**Setting the maximum zone-centre phonon frequency without LO shift of SnSeS (single layer) by biaxial strain in its plane**

At what biaxial strain in its plane does the maximum zone-centre phonon frequency without LO shift of SnSeS (single layer) reach 316.1 cm⁻¹, within 1.0 cm⁻¹? Calculations with PBE in CP2K answer this. Calculations can be done for -1.6, -0.8, 0, +0.8 and +1.6 % and for no other setting.

At -1.6 %, the result is 321.3 cm⁻¹.

The result is too high, and the first run sat at the edge of the range. So only one direction is left. Running -0.8 % gives 316.4 cm⁻¹.

Close enough to the target of 316.1 cm⁻¹. The search ends after two runs.